This section seeks, among 10 crystals that contain oxygen, a crystal whose band gap equals 5.071 eV to within 0.200 eV, with each candidate calculated in turn using RPBE as implemented in GPAW 26.7.0. The geometries were not relaxed anew here, but taken from an earlier relaxation with PBEsol. The table below lists the candidates together with their mean atomic mass, which is already known.

```
candidate	structure	mean atomic mass (u)
LiAlO2	R-3m	16.5
HfTeO4	Cmmm	61.7
Sr2TiNbO6	Fm-3m	41.2
NaRhO2	R-3m	39.5
AlGaO3	R3c	28.9
HfTiO4	P2_12_12	48.4
ReWMoO9	P2/m	50.8
ZrSi2GeO8	I-4m2	29.0
CuScO2	R-3m	35.1
Hf3TiO8	Cmmm	59.3
```

Previous results for crystals that contain oxygen suggest an opposing trend: where the mean atomic mass is higher, the band gap is mostly smaller, and the search draws on this.

For the first candidate, ReWMoO9, the result is 0.000 eV. The result lies below the target, so the next candidate should have a lower mean atomic mass. This is LiAlO2, whose mean atomic mass is 16.5 u, and it yields 6.539 eV. From a straight line through the last two results, the target should correspond to a mean atomic mass of roughly 24.2 u, and the nearest remaining candidate, AlGaO3 with 28.9 u, gives 4.048 eV. After three runs, the search ends without a match. Taken together with the rule that guided the selection, the results so far place the wanted crystal at a mean atomic mass between 16.5 u and 28.9 u, yet none of the candidates still untried falls within that interval. The closest result obtained was that of AlGaO3, at 4.048 eV.